# Finding the strain along [001] under uniaxial stress that gives AlInP2 (P-4m2) a chosen volume per atom

Which strain along [001] under uniaxial stress gives AlInP2 (P-4m2) a volume per atom of 23.547 Å³, within 0.010 Å³? To find out, we calculate the volume per atom with MACE-MPA-0 in MACE at several settings. The choice is restricted to 0, +1, +2 and +3 %, since these are the only settings at which a run can be made.

Starting at 0 %, we find 23.486 Å³. So far the value is too low. Physics gives a clear hint here: stretching a crystal usually gives it more volume. Following that hint, we move to +2 % and obtain 23.615 Å³. Drawing a straight line through the last two results, we expect the target at roughly +0.9 %. We run at +1 %, the closest available setting, and obtain 23.550 Å³. This result lies within the tolerance, which completes the search.

All of these runs are gathered in the table that follows, listed in the order in which they were done.

```
strain (%)  volume per atom (Å³)
0                         23.486
2                         23.615
1                         23.550
```